There are 10 crystals of space group R3m that contain selenium to choose from. The target is a band gap of 0.75 eV, with a tolerance of 0.03 eV. The candidates are calculated one after another with RPBE in GPAW 26.7.0. The crystal structures had been relaxed with PBE before these calculations. The following table gives the mean atomic mass of each candidate, which is already known.

| candidate | mean atomic mass (u) |
|---|---|
| ZnPbSeS | 95.90 |
| ZnCdSe2 | 83.93 |
| CdHgTeSe | 129.89 |
| TaAu3Se3S | 130.10 |
| VAu3Se3S | 113.85 |
| ZnCd3TeSe3 | 95.89 |
| NbAu3Se3S | 119.10 |
| ZnHgSeS | 94.25 |
| ZnCd3Te3Se | 108.05 |
| NaLaSeO | 64.22 |

Among crystals of space group R3m that contain selenium, a higher mean atomic mass mostly goes with a smaller band gap. This is known from earlier results. It helps us choose the next candidate.

1. I started with TaAu3Se3S. The calculation gives 0.51 eV.
2. Since the value is too low, the search moves to a lower mean atomic mass. The next candidate is NbAu3Se3S, with 119.10 u. It gives 0.56 eV.
3. A straight line through the last two results puts the target at a mean atomic mass of about 77.30 u. Of the remaining candidates, ZnCdSe2 comes nearest, with 83.93 u. It gives 0.77 eV.

This crystal meets the target. No further candidates need to be checked.